At which biaxial strain in the (001) plane does the minimum direct gap of Al3InN4 (Pm) reach 3.22 eV? A deviation of 0.01 eV is allowed. The runs use HSE06@PBE in GPAW 26.7.0. These calculations used fixed structures. They had been relaxed earlier with PBEsol. The settings at which a calculation may be performed are restricted to 0, +1, +2 and +3 %.

The first run is at 0 %. It gives 3.33 eV.

An end setting was tried first, and the value was too high. The remaining settings all lie on one side of it. Next comes +2 %, which gives 3.22 eV.

This is within the tolerance. The search ends here.